Here the question is at which share of Hf replaced by Zr the density of HfS2 (R-3m) comes to 3.70 g/cm³ (within 0.10 g/cm³). Calculations with rev-vdW-DF2 in VASP 6.6.1 provide the answer. Runs are available at 0, 25, 50, 75 and 100 % and at no other settings.

At 0 %, the starting point, the result is 5.96 g/cm³. Because the first run was already at a limit of the range and came out too high, the remaining choices all fall on one side. 25 % was next in line and produced 5.39 g/cm³. From a straight line through the last pair of results, the target should be reached near 99 %. The nearest setting available to us is 100 %, and it yields 3.74 g/cm³. This is within the tolerance of the target value, so the search ends here after three runs.